### Finding the biaxial strain in the (010) plane that gives Al2InN3 (Cm) a chosen minimum direct gap

Here we search for the biaxial strain in the (010) plane that brings the minimum direct gap of Al2InN3 (Cm) to 1.17 eV, to within 0.02 eV. Each trial is a calculation with PBEsol in VASP 6.6.1. Only 0, +1, +2 and +3 % are available as settings for the runs, and any answer must be chosen from among them.

The first run is made at 0 % and gives a value of 1.62 eV.

Since the first run sat at the edge of the available settings and its value was too high, all remaining candidates lie on one side. Of these, +1 % comes next, and it gives 1.47 eV.

A linear estimate from the last two runs points to roughly +3.0 %. The nearest setting we can use is +3 %, which gives 1.17 eV.

The result lies within the tolerance, which means the search is finished. Reaching 1.17 eV took three runs.